The aim was a mean nearest-neighbour distance of 2.353 Å for ZnBeTeSe (P3m1), within 0.001 Å, by adjusting the biaxial strain in the (0001) plane. All runs were PBE calculations in VASP. I should mention that I'm limited to -1.5, -0.75, 0, +0.75 and +1.5 %, and runs at any other setting aren't possible.

At 0 %, the starting point, the result was 2.359 Å.
Because stretching a crystal usually moves its atoms apart, a value that is too high tells you which side of the range to search. I therefore went to −1.5 % and got 2.346 Å.
A linear estimate from the last two points puts the target at roughly −0.69 %, so the next run was at −0.75 %, the closest available setting, giving 2.353 Å.
That falls within the tolerance, so no further runs were needed.